The aim is to find the thickness of a film with (101) faces at which Na4SeS (P4/mmm) has a band gap of 2.396 eV, to within 0.008 eV. Each trial setting is calculated with AM05 using SIESTA. Runs are available at 3.8, 7.7, 11.5 and 15.3 Å and at no other settings.

At 3.8 Å, the starting point, the calculation yields 2.566 eV. With the first run at a limit of the range and its value too high, the remaining choices all lie on one side. The run at 7.7 Å yields 2.477 eV.

The change was in the right direction but too small. Going further, to 11.5 Å, gives 2.424 eV. The result moved the right way but is still short of the target, so we go on to 15.3 Å, which gives 2.396 eV. This is within the tolerance, so the search is complete.